Here we search for the pressure that brings the lattice parameter c of VNi2 (Immm) to 7.575 Å, to within 0.003 Å. Each trial is a calculation with PBE in VASP 6.6.1. Only 0, 1.5, 3 and 4.5 GPa are available as settings for the runs, and any answer must be chosen from among them.

At 0 GPa, the starting point of the search, the result is 7.613 Å.

With a value that is too high, we can use what physics tells us to pick the next setting. In this case pressure usually shortens the lattice parameters, which points toward 3 GPa, and that setting gives 7.577 Å. This is close enough to 7.575 Å to count as a match, so no further runs are needed. In total we made two runs.